**Selecting among crystals that contain tin by band gap**

The question to be answered is which of 11 crystals that contain tin has a band gap of 1.454 eV, within 0.100 eV. The band gap is calculated for one candidate at a time with LDA in SIESTA. The geometries were taken from an earlier relaxation carried out with PBEsol. Values of mean atomic mass, already available for all candidates, are listed here.

| candidate | mean atomic mass (u) |
|---|---|
| Sr2ZrSnO6 (Amm2) | 48.12 |
| CdSnO3 (C2/m) | 55.82 |
| ZnAu2SnSe4 (Aem2) | 111.74 |
| TiSnPb2O6 (P4mm) | 67.70 |
| ZrTiSn2O6 (Pmm2) | 47.25 |
| Mg3Hf4SnO12 (Im-3) | 54.88 |
| Si9Sn (I-4m2) | 37.15 |
| AgAuPd2Sn2 (P3m1) | 125.85 |
| HfSnSe4 (I-4) | 102.18 |
| InAgSn (P3m1) | 113.80 |
| Ge5Sn (P2/m) | 80.31 |

Earlier results for crystals that contain tin show a tendency for a higher mean atomic mass to go with a smaller band gap, and this tendency guides the search.

The first candidate is HfSnSe4, and its band gap is found to be 0.760 eV. This is too low, so a crystal with a lower mean atomic mass is taken next: Ge5Sn, whose mean atomic mass is 80.31 u. It gives 0.000 eV. For Ge5Sn, the value departs from the target instead of approaching it, which shows that the mean atomic mass is not the only factor. The search goes on. Since the result falls short of the target, the next candidate should have a lower mean atomic mass. ZrTiSn2O6 is chosen (47.25 u), and 1.440 eV is obtained. This result is within the tolerance of the target, so the search among the crystals is complete.